The elastic constant C12 of crystals of two elements: a screening for a target value

The search covers 9 crystals of two elements. The target is an elastic constant C12 of 114 GPa with a tolerance of 4 GPa, and each candidate is calculated singly with r2SCAN in VASP.

The volume per atom of every candidate is known from earlier calculations. The following table collects these values.

```
candidate    structure  volume per atom (Å³)
HfS2             Fd-3m                22.952
AlSb       zinc blende                29.557
SrHg2           P6/mmm                28.887
La3Al       Cu3Au type                31.029
CuO           wurtzite                11.130
SnTe2            Fd-3m                33.684
VO               Pm-3m                 9.877
BaTe         rock salt                44.492
YGa2            P6/mmm                20.827
```

Among crystals of two elements, a larger volume per atom mostly goes with a smaller value of the elastic constant C12, according to earlier results. The search uses this relation.

First, La3Al is examined. Its elastic constant C12 is 29 GPa.

Since the result is too low, a candidate with a smaller volume per atom is chosen. VO has a volume per atom of 9.877 Å³ and gives 115 GPa.

It meets the target of 114 GPa within the tolerance. The search ends after two runs.